The question is which of 10 crystals of space group Imm2 has a minimum direct gap of 0.50 eV, within 0.08 eV. To answer it, the minimum direct gap is calculated with PBEsol in GPAW, one candidate after the other.

The mean nearest-neighbour distance of each candidate is known from earlier calculations and is listed below.

```
candidate   mean nearest-neighbour distance (Å)
HfSi2PbO8                                 1.820
CsRbSnI5F                                 2.910
Al2InAs3                                  2.482
KLiGe2                                    2.658
Al4GaAs5                                  2.461
Ga2InAsP2                                 2.430
HfSi2GeO8                                 1.814
Al4Cu4Se7S                                2.353
HfSi2SnO8                                 1.817
AgNO2                                     1.481
```

Earlier results indicate that, for crystals of space group Imm2, the minimum direct gap is mostly smaller where the mean nearest-neighbour distance is larger. The choice of candidates follows this pattern.

For HfSi2GeO8, the first candidate, the calculated minimum direct gap is 2.66 eV.

This is too high, so a crystal with a larger mean nearest-neighbour distance is tried next: CsRbSnI5F, whose mean nearest-neighbour distance is 2.910 Å. It gives 0.50 eV.

With this result, the search has found its crystal after two runs.